The question here is which strain along [001] under uniaxial stress brings the minimum direct gap of BaLiGaP2 (I-4m2) to 0.284 eV, within 0.020 eV. We answer it with PBEsol calculations in VASP 6.6.1. The choice is limited to the settings that can actually be calculated, namely -2, -1, 0, +1 and +2 %.

The first run, at +2 %, gives 0.552 eV. The opening run sat at one end of the range of settings, and its value was too high. With only one direction left to explore, we move to +1 %, which produces 0.483 eV. The last two runs, joined by a straight line, reach the target at roughly -1.9 %. So the next run is at -2 %, the nearest setting available, giving 0.237 eV. On a straight line through the last two points, the target sits at about -1.4 %. The closest setting available is -1 %, with a result of 0.319 eV. No setting hits the target. The target of 0.284 eV lies between the results for -2 % and -1 %, two neighbouring settings, yet neither comes within the tolerance. The closest is -1 %, at 0.319 eV. A straight line between the two results would reach the target at about -1.4 %.